Here the question is which of 15 sheets that contain chromium gives a maximum atomic spin moment of 3.046 μB. A deviation of 0.040 μB is allowed. The maximum atomic spin moment is calculated candidate by candidate, using LDA in CP2K.

For each candidate, the mean nearest-neighbour distance has already been calculated. The values are collected below.

```json
[
  {"candidate": "CrBr3", "form": "2 layers", "mean nearest-neighbour distance (Å)": 2.462},
  {"candidate": "CrGaS2Br2", "form": "single layer", "mean nearest-neighbour distance (Å)": 2.412},
  {"candidate": "Cr2Br3Cl3", "form": "single layer", "mean nearest-neighbour distance (Å)": 2.363},
  {"candidate": "Cr3Te4", "form": "single layer", "mean nearest-neighbour distance (Å)": 2.693},
  {"candidate": "Cr2I2Br3Cl", "form": "single layer", "mean nearest-neighbour distance (Å)": 2.459},
  {"candidate": "CrSe2", "form": "single layer", "mean nearest-neighbour distance (Å)": 2.438},
  {"candidate": "CrSiTe3", "form": "single layer", "mean nearest-neighbour distance (Å)": 2.503},
  {"candidate": "Cr2IBr3Cl2", "form": "single layer", "mean nearest-neighbour distance (Å)": 2.409},
  {"candidate": "Cr3S4", "form": "single layer", "mean nearest-neighbour distance (Å)": 2.327},
  {"candidate": "CrBrO", "form": "single layer", "mean nearest-neighbour distance (Å)": 2.104},
  {"candidate": "CrI3", "form": "single layer", "mean nearest-neighbour distance (Å)": 2.679},
  {"candidate": "Cr2SbIBr2", "form": "single layer", "mean nearest-neighbour distance (Å)": 2.551},
  {"candidate": "CrTe2", "form": "single layer", "mean nearest-neighbour distance (Å)": 2.653},
  {"candidate": "CrPSe4", "form": "2 layers", "mean nearest-neighbour distance (Å)": 2.264},
  {"candidate": "Cr3Se4", "form": "single layer", "mean nearest-neighbour distance (Å)": 2.479}
]
```

The choice is guided by earlier results. In sheets that contain chromium, the mean nearest-neighbour distance and the maximum atomic spin moment mostly rise together. A larger mean nearest-neighbour distance points to a larger maximum atomic spin moment. The first candidate is CrGaS2Br2. Its maximum atomic spin moment comes out at 3.096 μB. The result is above the target. A crystal with a smaller mean nearest-neighbour distance is needed. Cr2IBr3Cl2 has a mean nearest-neighbour distance of 2.409 Å, and it gives 3.156 μB. Cr2IBr3Cl2 shows the limits of the guide. Its result is further from the target. The mean nearest-neighbour distance does not explain everything. The search goes on. Since the value is too high, I pick Cr2Br3Cl3, whose mean nearest-neighbour distance is smaller at 2.363 Å. Result: 3.117 μB. A straight line through the last two results puts the target at a mean nearest-neighbour distance of about 2.279 Å. Among the crystals left, CrPSe4 comes nearest, at 2.264 Å. It gives 3.067 μB. That is close enough to 3.046 μB. So this crystal is the answer. It took four runs.